## Which of the crystals of two elements has the wanted band gap?

Here we search among 13 crystals of two elements for one with a band gap of 1.26 eV, within 0.20 eV. Each candidate is calculated in turn with revPBE+D3(BJ) in SIESTA. The table below lists the known mean atomic mass of each candidate.

```
candidate    structure  mean atomic mass (u)
KF           rock salt                    29
InP        zinc blende                    73
InSe              C2/m                    97
In2O3             R-3c                    56
Si3N4            I-43d                    20
MgO          rock salt                    20
AlN           wurtzite                    20
Ga2O3             C2/m                    37
SrF2              Pnma                    42
RbH          rock salt                    43
CdS           wurtzite                    72
Cs2O              R-3m                    94
CdS        zinc blende                    72
```

Among crystals of two elements, a higher mean atomic mass has mostly gone together with a smaller band gap in earlier results. This helps us decide which candidate to try.

We start with KF, which gives 6.40 eV. The result is above the target, so we pick a crystal with a higher mean atomic mass. Cs2O, at 94 u, gives 1.16 eV. This is the crystal we were looking for, and the search ends here.